For Li2CdSnS4 (Pmn2_1), the biaxial strain in the (001) plane is varied until the mean nearest-neighbour distance is within 0.001 Å of 2.422 Å. All runs use PBEsol in the unnamed code. Calculations are available only at 0, +1.2, +2.4 and +3.6 %.

The search starts at 0 %, which gives 2.413 Å. The current value is too low. Since stretching a crystal usually moves its atoms apart, the next setting is +2.4 %, which gives 2.430 Å.

A linear estimate based on the last two runs gives +1.3 %. The closest available setting is +1.2 %. It yields 2.422 Å. The result matches 2.422 Å within the tolerance. The search ends after three runs.

For reference, the complete list of runs follows, ordered by time of execution.

| strain (%) | mean nearest-neighbour distance (Å) |
|---|---|
| 0 | 2.413 |
| 2.4 | 2.430 |
| 1.2 | 2.422 |